Using PBE+D3 in SIESTA, we searched for the pressure at which the lattice parameter a of Ga2In3AsP4 (R3m) equalled 3.98 Å within 0.01 Å. Runs could be carried out only at 0, 2, 4 and 8 GPa, so the search was restricted to these settings.

We began at 0 GPa and obtained 4.12 Å. The result so far was too high. Since pressure usually shortens the lattice parameters, the next run used 2 GPa, which gave 4.08 Å.

From the last two runs, a linear estimate put the target at about 7.0 GPa. The nearest setting we could use was 8 GPa. It gave 3.98 Å. The value was within the tolerance of the target, which ended the search.